At which pressure does the density of AlBPN (P3m1) reach 3.124 g/cm³, within 0.010 g/cm³? Calculations with PET-OMat-S+D3(BJ) in UPET answer this. Runs are possible only at 0, 2, 4 and 8 GPa.

First run: 0 GPa, giving 3.028 g/cm³. Next is 4 GPa, chosen because pressure raises the density and the value so far is too low. It gives 3.098 g/cm³. Not yet far enough. At 8 GPa, further along, the value is 3.164 g/cm³. Outcome: no setting qualifies. The target, 3.124 g/cm³, sits between the results for the adjacent settings 4 GPa and 8 GPa, and both miss the tolerance. Best is 4 GPa, at 3.098 g/cm³. A linear estimate places the target near 5.6 GPa.